## Finding a crystal with a chosen volume per atom among crystals that contain rubidium

Which of 10 crystals that contain rubidium has a volume per atom of 43.567 Å³, within 1.000 Å³? We calculate the volume per atom one candidate at a time with PBE in VASP.

The table below gives the known mean atomic mass of each candidate.

| candidate | mean atomic mass (u) |
|---|---|
| Rb2K4MnBi5 (Pmmn) | 118.93 |
| Rb3Bi (P6_3/mmc) | 116.35 |
| Rb2NiBi2 (Cmcm) | 129.52 |
| CsRb3ICl3 (Pm-3m) | 77.82 |
| RbNaAu6S4 (Cm) | 118.21 |
| RbIO4 (I4_1/a) | 46.06 |
| RbHO (Cmcm) | 34.16 |
| RbSmFe4As4 (P4/mmm) | 75.89 |
| CsRbK2I2Br2 (I-4m2) | 88.77 |
| Rb2CrAgF6 (Fm-3m) | 44.48 |

For crystals that contain rubidium, earlier results indicate that the volume per atom is mostly larger where the mean atomic mass is higher, and the search made use of this.

The search starts with RbHO, for which the volume per atom is 18.473 Å³. Since the result lies below the target, we turn to a crystal with a higher mean atomic mass, namely CsRbK2I2Br2 (88.77 u), which yields 47.872 Å³. A straight line through the last two results puts the target at a mean atomic mass of about 80.77 u. Of the remaining candidates, CsRb3ICl3 comes closest (77.82 u), and it gives 43.616 Å³. This crystal therefore meets the target of 43.567 Å³, which completes the search after three runs.